Sought: which of 11 crystals that contain tungsten has a density of states near the Fermi level of 0.528 states/eV per atom, within 0.030 states/eV per atom. The density of states near the Fermi level is calculated with PBE in SIESTA, one candidate at a time.

The candidates and their mean nearest-neighbour distance, taken from earlier calculations:

```
candidate,structure,mean nearest-neighbour distance (Å)
Al5RhW2,P4/mmm,2.7205
CoNiPtW,Pmmm,2.5943
Ti3WSi2Ge2,Pmm2,2.6578
AgWO3,cubic perovskite,2.1341
ZrWC,P3m1,2.1988
Ti3TaW4,Cmmm,2.7452
VWO4,Cmmm,1.9673
TaWMoAs3,P3m1,2.5907
W3MoN4,P3m1,2.0043
Zr3Ru2WSi3,Amm2,2.5945
TiAl3CoW,Amm2,2.6786
```

Previous results for crystals that contain tungsten indicate that a larger mean nearest-neighbour distance mostly comes with a higher density of states near the Fermi level. Candidates were chosen with this in mind.

AgWO3 is calculated first. Its density of states near the Fermi level comes out as 0.233 states/eV per atom. The result is too low, so a crystal with a larger mean nearest-neighbour distance is taken next: TaWMoAs3, with 2.5907 Å. It gives 0.545 states/eV per atom. The crystal sought has been found.